## The minimum direct gap of Ga2In2Se3S (P3m1) as a function of strain along [1-100] under uniaxial stress

At which strain along [1-100] under uniaxial stress does the minimum direct gap of Ga2In2Se3S (P3m1) come to 0.315 eV, within 0.006 eV? We answer this with calculations using PBE+D4 in CP2K. The calculations start from structures that had already been relaxed with PBE+D3(BJ). Only the settings 0, +0.5, +1 and +1.5 % were available for the calculations.

Starting with 0 %, we get 0.386 eV. Our first run used the outermost setting there is, and the value it gave is too high. That leaves just one side to explore, so we move on to +0.5 %, which yields 0.356 eV. The straight line through the last two points meets the target at roughly +1.18 %. At +1 %, the closest available setting, the result is 0.326 eV. Still short of the target after a step in the right direction, we move on to +1.5 % and get 0.296 eV. Between the neighbouring settings +1 % and +1.5 %, the result passes from one side of 0.315 eV to the other, yet neither value is within the tolerance. We therefore keep +1 %, which gives 0.326 eV. A straight line through the two results suggests that the target would be met at about +1.18 %.

The runs discussed so far are summarised below in the order in which they were performed.

| strain (%) | minimum direct gap (eV) |
|---|---|
| 0 | 0.386 |
| 0.5 | 0.356 |
| 1 | 0.326 |
| 1.5 | 0.296 |